At which biaxial strain in the (110) plane does the volume per atom of Sr2TiNbO6 (P4/mmm) reach 13.32 Å³, within 0.03 Å³? I answer this question with calculations using PET-OMat-S in UPET. Calculations are available only at the following settings: -1.6, -0.8, 0, +0.8 and +1.6 %.

I started the search at 0 %, where the value comes out as 13.01 Å³. The search has so far produced a value that is too low. As stretching a crystal usually gives it more volume, the setting to try next is +0.8 %. Its result is 13.16 Å³.

From the last two runs, a linear estimate puts the target at roughly +1.65 %. At +1.6 %, the nearest available setting, the result is 13.31 Å³. The result falls within the tolerance, and three runs were enough to reach it.

Every run mentioned above is listed in the next table, in the sequence in which I carried them out.

| strain (%) | volume per atom (Å³) |
|---|---|
| 0 | 13.01 |
| 0.8 | 13.16 |
| 1.6 | 13.31 |